Target: a lattice parameter a of 8.18 Å for Sr2NbInO6 (Fm-3m), to within 0.01 Å, by varying the pressure. Calculations were done with PBE in VASP. Only 0, 1.5, 3 and 4.5 GPa can be used as settings for the runs.

Starting at 0 GPa, we obtain 8.25 Å. At this stage the value is too high. Given that pressure usually shortens the lattice parameters, the next setting is 1.5 GPa, at 8.22 Å. The last two points, joined by a straight line, meet the target at about 3.5 GPa. We used 3 GPa, the nearest setting, which gives 8.20 Å. From the last two runs, a linear estimate gives roughly 4.5 GPa. The run at 4.5 GPa, the closest available, yields 8.17 Å. That meets the tolerance, and the search finishes after four runs.

For reference, the table below gives every run in the order it was made.

| pressure (GPa) | a (Å) |
|---|---|
| 0 | 8.25 |
| 1.5 | 8.22 |
| 3 | 8.20 |
| 4.5 | 8.17 |